This search looks for the pressure that gives WMoTe2Se2 (P3m1) a band gap of 0.43 eV, with a tolerance of 0.01 eV. All runs use PBE+D3(BJ) in VASP. The available settings are limited to 0, 1.5, 3 and 4.5 GPa.

The first run, at 0 GPa, gives 0.61 eV. The starting setting lay at the limit of the range, and its value exceeded the target. All remaining candidates lay on one side of it. 1.5 GPa was tried next and gave 0.54 eV. By a straight line through the two latest values, the target lies at about 3.9 GPa. At 4.5 GPa, the nearest setting, the result is 0.42 eV. The target of 0.43 eV is met within the tolerance, and the search is complete.

Below, each run appears in the order in which it was made.

| pressure (GPa) | band gap (eV) |
|---|---|
| 0 | 0.61 |
| 1.5 | 0.54 |
| 4.5 | 0.42 |